For AlCo (CsCl type), the work function is to be brought to 4.720 eV within 0.007 eV by choosing the thickness of a film with (110) faces. Runs use PBE in VASP. The choice is restricted to 4, 8.1, 12.1 and 16.1 Å.

The search begins at 12.1 Å, which gives 4.850 eV. Too high. The direction is not yet known, so a second run is made at 8.1 Å. It gives 4.849 eV.

The step was in the right direction but fell short. A run at 4 Å gives 4.716 eV. That is within the tolerance, so the search ends here.

Table of runs, in order of calculation.

| thickness (Å) | work function (eV) |
|---|---|
| 12.1 | 4.850 |
| 8.1 | 4.849 |
| 4 | 4.716 |